Target for HfWO5 (Pm): a volume per atom of 13.367 Å³, within 0.040 Å³. I change the biaxial strain in the (010) plane and calculate each setting with PBEsol in VASP 6.6.1. For this, I am restricted to runs at -3, -2, -1 and 0 %.

I started at 0 % and got 13.609 Å³. So far the result is too high. I know that stretching a crystal usually gives it more volume, so the next setting to try was -2 %. It gave 13.103 Å³. Drawing a straight line through the last two points puts the target near -1.0 %. At -1 %, the nearest available, the result is 13.358 Å³. This is within tolerance, so the search ends after three runs.